Search over thickness of a film with (100) faces for a chosen mean nearest-neighbour distance of NaAlGe (P4/nmm)

The mean nearest-neighbour distance of NaAlGe (P4/nmm) depends on the thickness of a film with (100) faces. The aim is a value of 2.758 Å, within 0.004 Å. The runs use PET-OMat-S in UPET. Calculations are available only at 4.2, 6.3, 8.4 and 10.5 Å.

The search starts at 8.4 Å. The result is 2.750 Å. This value is too low. One run does not show which way to go. A second run is therefore made at 6.3 Å. It gives 2.747 Å.

The last change increased the distance to the target. The search switches to 10.5 Å. The result is 2.760 Å. This value is close enough to the target. The search is complete.

The following table repeats the runs from the text. Their order matches the order in which they were made.

```json
[
  {"thickness (Å)": 8.4, "mean nearest-neighbour distance (Å)": 2.750},
  {"thickness (Å)": 6.3, "mean nearest-neighbour distance (Å)": 2.747},
  {"thickness (Å)": 10.5, "mean nearest-neighbour distance (Å)": 2.760}
]
```